Target: a lattice parameter a of 10.383 Å for Rb2InAgBr6 (Fm-3m), tolerance 0.030 Å. Variable: share of Br replaced by Cl. Calculations: PBEsol in VASP. Runs are available only at the following settings: 0, 16.7, 83.3 and 100 %.

The search starts at 0 %, which gives 10.858 Å.
The extreme setting used first gave a value above the target, so the search continues on one side only, with 16.7 %. The result is 10.768 Å.
By a linear estimate, the target lies at about 88 %. Running at the nearest available setting, 83.3 %, gives 10.400 Å.
This satisfies the tolerance, so no further runs are needed. Total: three runs.